**Picking one of the crystals of space group Imm2 by its degree of spin polarisation near the Fermi level**

Goal: find, among 10 crystals of space group Imm2, one with a degree of spin polarisation near the Fermi level of 25.32 % (±2.00 %). Each candidate is calculated in turn with PBE in CP2K 2026.2.

Each candidate's mean atomic mass is known in advance:

| candidate | mean atomic mass (u) |
|---|---|
| CaRu2PbO6 | 54.54 |
| MnCrS2 | 42.76 |
| MnCrTe2 | 90.53 |
| VSi4SnC4 | 33.00 |
| MnCrSe2 | 66.22 |
| VW3Si5 | 82.54 |
| ZrNbCrN3 | 46.36 |
| MnFePt | 101.95 |
| Zn2CrTe3 | 94.26 |
| CrWN2 | 65.96 |

Going by past results for crystals of space group Imm2, those with a higher mean atomic mass mostly show a higher degree of spin polarisation near the Fermi level, and the candidate is chosen accordingly.

The first candidate is MnCrSe2, with a degree of spin polarisation near the Fermi level of 37.58 %. Since the value is too high, the next candidate is CaRu2PbO6, whose mean atomic mass is lower (54.54 u). Result: 34.36 %. Above the target. A lower mean atomic mass is tried with ZrNbCrN3 (46.36 u), which gives 25.94 %. This crystal fits, so the search stops.